The search covers 13 crystals of three elements. Its aim is a volume per atom of 11.53 Å³, within 0.50 Å³. Each step is one calculation with PBE in VASP 6.6.1. The following table lists each candidate with its mean atomic mass.

```
candidate  structure  mean atomic mass (u)
LiBiS2        P4/mmm                 70.01
In4As3P         Cmm2                 89.38
MgAg3C         Pm-3m                 71.99
KCoO2          I-42d                 32.51
InAlN2         I-42d                 42.45
HgPSe2          R-3m                 97.38
HfMnP           Pnma                 88.13
CeHfO4        P4/mmm                 63.77
VW3Si8          Immm                 68.93
Al4BiAs3       P-4m2                 67.71
Al2CoMo       P4/mmm                 52.21
ZrHf3O8        I-42m                 62.89
RbNi4Sn6        Fddd                 93.86
```

The choice of candidate follows a rule for crystals of three elements. In earlier results, a higher mean atomic mass mostly came with a larger volume per atom.

The first candidate is VW3Si8. Its volume per atom comes out as 13.47 Å³. This is above the target. The next candidate should have a lower mean atomic mass. The choice is ZrHf3O8 (62.89 u), which gives 11.31 Å³. This crystal is the one that was looked for.